**A search over crystals that contain tantalum for a set mean nearest-neighbour distance**

This example searches among 9 crystals that contain tantalum. The goal is a mean nearest-neighbour distance of 2.205 Å, within 0.040 Å. Each run calculates one candidate with PBEsol in VASP 6.6.1. Each candidate comes with a known mean atomic mass, shown in the table.

```
candidate            mean atomic mass (u)
ZrTaV2Ge2 (P4mm)                    86.55
TaCoNiRu (F-43m)                    99.91
TaAl2Pt (Pmc2_1)                   107.50
TaRu2 (cubic Laves)                127.70
TaVP2O10 (Amm2)                     32.42
Ti2TaRuO8 (Pmmm)                    42.15
Ta2Nb3WC3N3 (P31m)                  75.21
TaAsO5 (C2/c)                       47.98
Ta5NbN6 (P-62m)                     90.14
```

What do earlier results tell us? For crystals that contain tantalum, the mean nearest-neighbour distance is mostly larger when the mean atomic mass is higher. We pick candidates with this in mind.

The search begins with TaAl2Pt, which gives 2.710 Å. We are too high. A crystal with a lower mean atomic mass should help. Ta2Nb3WC3N3 has 75.21 u and gives 2.177 Å. The search ends here, since this crystal is the one we looked for.